### Which of the crystals of four elements has the wanted formation energy

Using PBEsol in VASP, we calculate the formation energy of 10 crystals of four elements one by one until we find a formation energy of -2.403 eV/atom within 0.090 eV/atom. Earlier calculations give the mean nearest-neighbour distance of each candidate, as listed in the table below.

| candidate | structure | mean nearest-neighbour distance (Å) |
|---|---|---|
| GaInCdTe4 | P222 | 2.695 |
| In2Sb2Te5Se | Cm | 2.906 |
| KLaHf2Se6 | P4/mmm | 2.762 |
| In8Co2AgAu | P422 | 2.774 |
| Mg2Zn3CdTe6 | P3m1 | 2.683 |
| Y3AlGa4N8 | C222 | 2.051 |
| GaAgHg2Te4 | I-42m | 2.700 |
| CaZnSi2O6 | C2/c | 1.738 |
| Hf2Si3GeN8 | Pm | 1.796 |
| HfTi2NbSi8 | Amm2 | 2.509 |

Earlier results for crystals of four elements show that those with a larger mean nearest-neighbour distance mostly have a higher formation energy. We use this to decide which candidate to try next. For GaAgHg2Te4, the first crystal we calculate, the formation energy is -0.183 eV/atom. The value exceeds the target, so CaZnSi2O6, with a smaller mean nearest-neighbour distance of 1.738 Å, comes next and gives -2.718 eV/atom. A straight line through the last two results puts the target at a mean nearest-neighbour distance of about 1.858 Å. Of the crystals left, Hf2Si3GeN8 comes nearest (1.796 Å), and it gives -1.113 eV/atom. So the search finds nothing. Taken together, the results and the search rule say the mean nearest-neighbour distance of the wanted crystal should lie between 1.738 Å and 1.796 Å. When we check the candidates still left, none lies in that range. For the record, the best result was -2.718 eV/atom, for CaZnSi2O6.